### Finding the pressure that gives AgInTe2 (I-42d) a chosen mean nearest-neighbour distance

My aim was to find the pressure for which the mean nearest-neighbour distance of AgInTe2 (I-42d) comes to 2.7085 Å with an accuracy of 0.0040 Å. I did this with PBEsol in VASP. Runs were possible only at 0, 1, 2, 3 and 4 GPa, so I had to choose from these values.

At 1 GPa, where I began, the value came out as 2.7415 Å.

The value so far was too high. Since pressure usually brings the atoms closer together, I moved to 2 GPa, which gave 2.7233 Å.

A linear estimate from the last two runs put the target at about 2.8 GPa. I could not use that value exactly, so I ran 3 GPa instead and obtained 2.7068 Å.

The result is within the tolerance, which ended the search after three runs.

For reference, the table gives each of these runs in the sequence I ran them.

```
pressure (GPa)  mean nearest-neighbour distance (Å)
1                                            2.7415
2                                            2.7233
3                                            2.7068
```